# Searching crystals that contain selenium for a target minimum direct gap

We search 11 crystals that contain selenium for a minimum direct gap of 0.576 eV, with a tolerance of 0.060 eV. Candidates are calculated one by one using MS2 in GPAW.

For each candidate the formation energy is already known from previous calculations, as shown below.

| candidate | structure | formation energy (eV/atom) |
|---|---|---|
| AlGaAg2Se4 | I-4 | -0.510 |
| Pb3TeSeS | P3m1 | -0.457 |
| MgCdSe2 | P3m1 | -0.970 |
| Cd2TeSe | R3m | -0.474 |
| MgCd2SeS2 | P3m1 | -0.901 |
| Ge4TeSe3 | R3m | -0.146 |
| PbSe | rock salt | -0.514 |
| Cd2TeSe | P3m1 | -0.472 |
| Mg4TeSeS2 | Cm | -1.337 |
| ZnCdSeS | R3m | -0.659 |
| Al4SeC2S | I-4 | -0.596 |

Earlier results for crystals that contain selenium show that those with a higher formation energy mostly have a smaller minimum direct gap. This guides the choice of the next candidate.

Starting with Pb3TeSeS, we get 0.473 eV. The result falls short of the target. We pick a crystal with a lower formation energy, AlGaAg2Se4 at -0.510 eV/atom, and obtain 1.122 eV. The value is too high. Cd2TeSe (P3m1), with a higher formation energy of -0.472 eV/atom, comes next and gives 0.564 eV. This crystal is the one that was looked for, and the search ends.